## Search among crystals that contain magnesium for a given minimum direct gap

Which of the 11 crystals that contain magnesium has a minimum direct gap of 2.514 eV, within 0.200 eV, is found by calculating candidates in turn with HSE03 in VASP 6.6.1. Before these calculations, the structures were relaxed with PBEsol. Known in advance for every candidate: the mean atomic mass.

| candidate | mean atomic mass (u) |
|---|---|
| MgCdHF3 (Cmcm) | 32.5 |
| KNaMg2As2 (P4mm) | 43.4 |
| MgIn2S4 (spinel) | 54.6 |
| MgZnCdS3 (P3m1) | 49.7 |
| Mg5ZnO6 (P-3m1) | 23.6 |
| MgSc2S4 (spinel) | 34.6 |
| Mg2AsI (R3m) | 62.6 |
| Y4MgP4O (P-43m) | 52.0 |
| MgSe (rock salt) | 51.6 |
| Mg2VBO6 (R3) | 20.6 |
| MgSc2Ga2CdO8 (Pm) | 35.3 |

The choice is guided by earlier results for crystals that contain magnesium: in these, a higher mean atomic mass mostly comes with a smaller minimum direct gap.

1. We start with MgSe. The result is 3.416 eV.
2. Since the value exceeds the target, we move to a higher mean atomic mass and take Mg2AsI, whose mean atomic mass is 62.6 u. The result is 1.291 eV.
3. A straight line through the last two results puts the target at a mean atomic mass of about 56.3 u. Of the remaining candidates, MgIn2S4 comes nearest (54.6 u). It gives 2.570 eV.

This is the crystal that was looked for. The search took three runs.